### Which of the crystals that contain silver meets the mean nearest-neighbour distance target

This search goes through 16 crystals that contain silver, one at a time, until one shows a mean nearest-neighbour distance of 1.97 Å within 0.03 Å. Method: PBEsol in VASP 6.6.1. The mean atomic mass is already known for every candidate and is listed below.

```
candidate          structure  mean atomic mass (u)
AgAu6                   C2/m                   184
Mg4Ga2Ag2Se3S5            P1                    53
AlCd2AgSe4             I-42m                    84
AgGaS2                  P3m1                    60
Ga3AgSn                  R3m                    87
TiCdAg2O4              P-3m1                    55
CuAg2Pb               Pmn2_1                   122
Ag3Ir                   Pmm2                   129
Zr2AlAgO6               Pmm2                    41
Cs2AgAuBr3Cl3           Fmm2                    92
AlCuAg          half-Heusler                    66
Ti2CuAg                 P4mm                    67
Cs2AlAgF6              Fm-3m                    51
NaAg3I4                P-43m                   107
PrScZnAg                P4mm                    90
Nb3Ag             Cu3Au type                    97
```

In crystals that contain silver, mean atomic mass is a useful guide, since earlier results mostly pair a higher mean atomic mass with a larger mean nearest-neighbour distance.

The search begins with NaAg3I4, whose mean nearest-neighbour distance is 2.83 Å. The value lies above the target. A lower mean atomic mass is called for, and Zr2AlAgO6, at 41 u, gives 1.98 Å. Close enough to 1.97 Å, so this crystal is the one looked for.